**Screening of crystals of four elements for shear modulus**

Which of 11 crystals of four elements has a shear modulus of 17.9 GPa, within 3.0 GPa? The shear modulus is calculated for one candidate at a time with SevenNet-l3i5 in SevenNet 0.13.0. Earlier calculations provide the formation energy for every candidate, as shown below.

| candidate | structure | formation energy (eV/atom) |
|---|---|---|
| ZnCd2HgS4 | Amm2 | -0.54 |
| Lu2GaInO6 | R3 | -2.63 |
| Ca2TiNbO6 | P4/mmm | -2.87 |
| Cu5Ag7Sn3Sb | Pmm2 | 0.05 |
| Al2TeSeS | Cc | -0.81 |
| Hf2Nb2Si3Ge | Pm | -0.66 |
| Ca2ZrTiO6 | P4/mmm | -3.05 |
| LiZr4CuS8 | F-43m | -1.43 |
| La2ScGaO6 | Fm-3m | -2.99 |
| K2Mg2SbAs | Imma | -0.64 |
| Hf2SiGeO8 | C2/m | -2.72 |

In earlier results for crystals of four elements, those with a higher formation energy mostly showed a lower shear modulus. Candidates are chosen with this in mind.

Starting with Lu2GaInO6, the result is 65.4 GPa.

To lower the result, Al2TeSeS, with a higher formation energy of -0.81 eV/atom, is calculated next: 14.0 GPa.

Too low, so the search turns to a lower formation energy, choosing LiZr4CuS8 (-1.43 eV/atom), which gives 18.7 GPa.

The search ends here, as this crystal fulfils the requirement.